At what share of Pb replaced by Sn does the Young's modulus of LaPb3 (Cu3Au type) reach 64.6 GPa, to within 0.9 GPa? Calculations with PBEsol in VASP answer the question. The calculations can only be run at a fixed set of settings, however: 0, 33.3, 66.7 and 100 %.

A first calculation at 33.3 % comes out at 69.5 GPa. So far the value is too high, and with a single run there is no telling which direction helps. At 100 %, the second run gives 82.3 GPa. Drawing a straight line through the two most recent results puts the target near 8 %. We run at 0 %, the closest setting on offer, and get 65.2 GPa. That lies within the tolerance, and no further runs are needed.

The table below lists every calculation described above, in the order in which it was carried out.

```
share replaced (%)  Young's modulus (GPa)
33.3                                 69.5
100                                  82.3
0                                    65.2
```